Among 13 crystals of three elements, one with a median optical transition energy of 5.7 eV (tolerance 0.2 eV) is sought. Each candidate is calculated in turn with SCAN in VASP 6.6.1. Known band gaps of the candidates, from earlier calculations:

| candidate | structure | band gap (eV) |
|---|---|---|
| Ba2SnO4 | I4/mmm | 3.37 |
| NaNbO3 | P4mm | 2.09 |
| MgSiAs2 | I-42d | 1.49 |
| MgSiO3 | Cmcm | 6.03 |
| AgNbO3 | P4mm | 1.75 |
| Ca2GeO4 | I4/mmm | 3.79 |
| LiNbO3 | P4mm | 2.24 |
| ScB3N4 | P-43m | 3.28 |
| AgGaS2 | I-42d | 1.45 |
| LaAlO3 | R-3c | 4.47 |
| Ba3PbO4 | Amm2 | 2.21 |
| Ba3SnO4 | Amm2 | 1.98 |
| CdSiAs2 | I-42d | 1.02 |

For crystals of three elements, earlier results link a larger band gap mostly to a higher median optical transition energy. The next candidate is picked accordingly.

1. Start with Ba2SnO4: 9.0 eV.
2. Too high, hence AgNbO3, with band gap 1.75 eV, which is smaller. It gives 5.8 eV.

So this crystal is the one sought.